Which of 16 crystals of three elements has a mean nearest-neighbour distance of 2.791 Å, within 0.030 Å? We calculate the mean nearest-neighbour distance one candidate at a time with LDA in CP2K.

The table lists the known mean atomic mass of every candidate.

| candidate | mean atomic mass (u) |
|---|---|
| Zr4Sb4C (I4/mmm) | 96.0 |
| Na2CaSe2 (Ibam) | 48.8 |
| Sc4Te3Se3 (Cm) | 80.0 |
| Al4AsP3 (I-42m) | 34.5 |
| ZnGeTe2 (R-3m) | 98.3 |
| AgGaS2 (Amm2) | 60.4 |
| Ni2BrN (P-4m2) | 52.8 |
| InAgSe2 (R-3m) | 95.2 |
| Si7Ge3Pb2 (Cm) | 69.1 |
| Al2PN (P-4m2) | 24.7 |
| La2Sc2Si3 (P-6m2) | 64.6 |
| Mo2PN (P-6m2) | 59.2 |
| B2SbN (Cm) | 39.3 |
| Si3GeC2 (Cm) | 30.2 |
| Si2Ge11Sn3 (Pm) | 75.7 |
| YAlO3 (I4/mcm) | 32.8 |

Among crystals of three elements, mean atomic mass and mean nearest-neighbour distance mostly rise together: a higher mean atomic mass tends to mean a larger mean nearest-neighbour distance. This guides our choice.

For YAlO3, the first candidate, the mean nearest-neighbour distance is 1.940 Å.

The value is below the target. We move to a higher mean atomic mass and try InAgSe2 (95.2 u), which gives 2.761 Å.

This crystal fits, and the search is done after two runs.